This search goes through 13 crystals of space group C2/m that contain sulfur to find a Debye temperature of 266.30 K, within 10.00 K. One candidate is calculated at a time, using PBEsol in the unnamed code. For each candidate, the mean atomic mass is already available:

| candidate | mean atomic mass (u) |
|---|---|
| Nb2S5 | 49 |
| Sc6As2S | 50 |
| Ti2FeSe2S2 | 53 |
| Mg6Se5S | 48 |
| Sr2Sb2S3O2 | 61 |
| CdSn5S6 | 75 |
| YS2 | 51 |
| CdPbS2 | 96 |
| Sn5PbS6 | 83 |
| W2S3O3 | 64 |
| Ca2Mg4TeS5 | 39 |
| V2NiS4 | 41 |
| Y2Si2S7 | 42 |

In crystals of space group C2/m that contain sulfur, as earlier results show, the Debye temperature mostly falls as the mean atomic mass rises: a higher mean atomic mass goes with a lower Debye temperature. This guides the search. The first candidate is V2NiS4. Its Debye temperature comes out as 518.15 K. Since the value is too high, Sn5PbS6 is chosen next for its higher mean atomic mass, 83 u. It gives 273.13 K. Sn5PbS6 gives 273.13 K, which meets the target. The search needed two runs.